At which biaxial strain in its plane the electron affinity of Ga5InTe6 (single layer) comes to 3.508 eV, within 0.020 eV, is settled here by calculations with r2SCAN+D3(BJ) in GPAW. Structural relaxation had already been done with r2SCAN, and the calculations use those structures. Within this work, runs are possible at -2.4, -1.2, 0, +1.2 and +2.4 % and at no other settings.

At -2.4 %, the first run yields 3.398 eV.

Because the opening run already used the outermost setting and came out too low, the search could move in one direction only. The next run used -1.2 %, with the result 3.441 eV.

Drawing a straight line through the last two results puts the target at about +0.7 %, so the next run is at +1.2 %, the nearest setting available. It gives 3.592 eV.

From a straight line through the last two points, about -0.1 % should reach the target. Running at the nearest setting, 0 %, gives 3.507 eV.

With this value inside the tolerance, the search is complete after four runs.